Among 9 crystals of three elements, one with a longitudinal speed of sound of 3.466 km/s is sought. The tolerance is 0.200 km/s. Candidates are calculated one after the other with PBEsol in VASP. For each candidate, the mean nearest-neighbour distance is known from previous calculations. The table collects these values.

| candidate | mean nearest-neighbour distance (Å) |
|---|---|
| Ge3Te2Se (I4/mmm) | 2.8411 |
| NbAlIr2 (P4/mmm) | 2.6345 |
| Be5CdSe6 (P3m1) | 2.2517 |
| AlB3P4 (P-43m) | 2.0501 |
| BaHfZn2 (P4/mmm) | 2.9620 |
| Hg4TeSe3 (Cmmm) | 2.8561 |
| YInO3 (R32) | 2.1774 |
| Y3ZrB8 (P6/mmm) | 2.1140 |
| Cu4I3Br (P-43m) | 2.5050 |

The candidates are crystals of three elements. For such crystals of three elements, earlier results link a larger mean nearest-neighbour distance with a lower longitudinal speed of sound in most cases. The choice relies on this link.

First candidate: Y3ZrB8. The calculation gives 8.845 km/s. This lies above the target. The search moves to a larger mean nearest-neighbour distance. The candidate is Ge3Te2Se (2.8411 Å), and it gives 4.357 km/s. Too high. The next pick is BaHfZn2, whose mean nearest-neighbour distance is larger, at 2.9620 Å. The result is 3.447 km/s. The match is found. The search ends here, after three runs.